Looking through crystals of space group P6/mmm for a target value of density

Target: a density of 9.93 g/cm³, within 0.40 g/cm³, for one of 14 crystals of space group P6/mmm. Calculations are done one at a time with CHGNet 0.3.0 in the chgnet package.

Candidates with their known mean atomic mass:

| candidate | mean atomic mass (u) |
|---|---|
| FeB2 | 26 |
| CaPd5 | 95 |
| BaSn5 | 122 |
| LaPd5 | 112 |
| ZrP2 | 51 |
| LaGa2 | 93 |
| CrB2 | 25 |
| NbB2 | 38 |
| LuOs3B2 | 128 |
| FeGe | 64 |
| MgB2 | 15 |
| CdHg2 | 171 |
| CaZn5 | 61 |
| BaPt5 | 185 |

Earlier results for crystals of space group P6/mmm show that those with a higher mean atomic mass mostly have a higher density. This guides the choice.

Beginning with ZrP2 gives 5.31 g/cm³. The result lies below the target. The next candidate therefore has a higher mean atomic mass: LaPd5, at 112 u, which gives 9.80 g/cm³. Close enough to 9.93 g/cm³, so this crystal is the answer. Stopped after two runs.